**Which biaxial strain in the (001) plane gives CoPtSi2 (Pmc2_1) the wanted density**

The aim was to find the biaxial strain in the (001) plane at which the density of CoPtSi2 (Pmc2_1) reached 9.71 g/cm³, within 0.01 g/cm³. Calculations with PBEsol in GPAW were used. Runs were possible only at 0, +0.75, +1.5 and +2.25 %.

A first calculation at 0 % returned 9.80 g/cm³. The value so far was too high. Since stretching a crystal usually lowers its density, the next run used +1.5 %, which gave 9.62 g/cm³. From a straight line through the last two points, the target lay at about +0.75 %. A run at the nearest available setting, +0.75 %, returned 9.72 g/cm³. This was close enough to 9.71 g/cm³ to end the search. In total it took three runs.